We searched for the biaxial strain in the (0001) plane that brought the minimum direct gap of Sc2CS (P3m1) to 1.51 eV, to within 0.01 eV, using r2SCAN calculations in VASP. The calculations started from structures that had already been relaxed with PBE. Only a fixed set of settings was available for the simulations: -2.25, -1.5, -0.75 and 0 %.

Starting at -1.5 %, the calculation returned 1.44 eV.
The first value was too low. Without knowing which way to move, we ran a second calculation at -0.75 %, which gave 1.51 eV.
This result fell within the tolerance, so no further runs were needed. In all, the search took two runs.